# Finding the pressure that gives MgHgH3F (Amm2) the wanted mean nearest-neighbour distance

I want to know at which pressure the mean nearest-neighbour distance of MgHgH3F (Amm2) comes to 1.858 Å, within 0.003 Å. To find out, I run PBEsol calculations in ABINIT 10.8.3. I can only run the calculation at the following settings: 0, 2, 4 and 8 GPa.

A run at 2 GPa comes first, and it yields 1.876 Å. My result is too high at this point. Since pressure usually brings the atoms closer together, the next setting should be 4 GPa. It gives 1.860 Å. The result is close enough to the target, so I end the search after two runs.